# SnS2 (Fd-3m): finding the share of S replaced by Se that gives a chosen band gap

At what share of S replaced by Se does the band gap of SnS2 (Fd-3m) reach 1.063 eV, within 0.040 eV? Calculations with PBEsol in VASP 6.6.1 answer this question. Only the settings 0, 12.5, 50, 87.5 and 100 % can be computed.

At 100 %, the calculation yields 0.174 eV. The opening run sat at one end of the range of settings. Its value is too low. This leaves only the settings on one side. The search continues with 87.5 %, which yields 0.178 eV. A further step in the same direction is needed. The run at 12.5 % gives 0.849 eV.

The last step went the right way but not far enough. The next run, further on at 0 %, gives 1.068 eV. The result falls within the tolerance around the target. The search is complete after four runs. The exact target of 1.063 eV would lie at roughly 0.3 %, by interpolation between the runs.